Among 10 crystals of space group R3m, we seek one whose minimum direct gap equals 0.456 eV within 0.040 eV. The minimum direct gap is computed with revPBE in Quantum ESPRESSO, for a single candidate per run. Structural relaxation was done beforehand, with PBE+D3(BJ).

Each candidate is listed below with its mean atomic mass, which is known in advance.

| candidate | mean atomic mass (u) |
|---|---|
| Ti2BrN2Cl | 40 |
| InSbTeSe2 | 104 |
| BiSbTeSe2 | 123 |
| GaInSeS | 74 |
| MoS2 | 53 |
| GaInS2 | 62 |
| YVBr2N2 | 55 |
| ScSbTeSe2 | 90 |
| LaYGeI2 | 111 |
| GaInSe2 | 86 |

Previous results for crystals of space group R3m suggest a rule we can use here: a higher mean atomic mass mostly comes with a smaller minimum direct gap. We pick candidates accordingly.

The first candidate is GaInS2. Its minimum direct gap comes out as 1.031 eV.

That is too high, so a crystal with a higher mean atomic mass is next: ScSbTeSe2, with a mean atomic mass of 90 u. It gives 0.712 eV.

Joining the two latest results by a straight line, we expect the target near a mean atomic mass of 112 u. We take LaYGeI2, whose mean atomic mass of 111 u is nearest, and obtain 0.429 eV.

This crystal is therefore the one we were looking for, and the search ends after three runs.